The task: find one of 13 crystals that contain sulfur whose minimum direct gap is 1.571 eV, within 0.100 eV. We calculate candidates one by one with AM05 in SIESTA 5.4.2. Before these calculations we relax all structures with PBEsol.

Each candidate comes with a known mean atomic mass, listed below.

```
candidate         mean atomic mass (u)
Zn5Te2Se2S (R3m)                 77.21
HfSnS4 (Pc)                      70.91
Mg4TeSe2S (P3m1)                 51.85
SiS2 (I-42d)                     30.74
Ge3TeSeS (P3m1)                  76.09
MgTiAs2S6 (R3)                   41.44
AlBiS3 (P2_1/m)                  66.43
CdPbSeS (R3m)                   107.66
GaCuTeS (R3m)                    73.23
ZnCdHgS3 (Imm2)                  79.09
Zn2CdSeS2 (Imm2)                 64.38
Mg5Se2S3 (Cm)                    37.56
CdSiCS (P3m1)                    46.14
```

Earlier results for crystals that contain sulfur show that those with a higher mean atomic mass mostly have a smaller minimum direct gap. We use this to guide the choice.

1. ZnCdHgS3 goes first. It gives 0.885 eV.
2. Below the target. Next comes Zn2CdSeS2, with a lower mean atomic mass of 64.38 u. It gives 1.463 eV.
3. The value falls short. We choose Mg4TeSe2S, whose mean atomic mass of 51.85 u is lower. The calculation yields 1.560 eV.

This is within the tolerance of the target, and the search stops after three runs.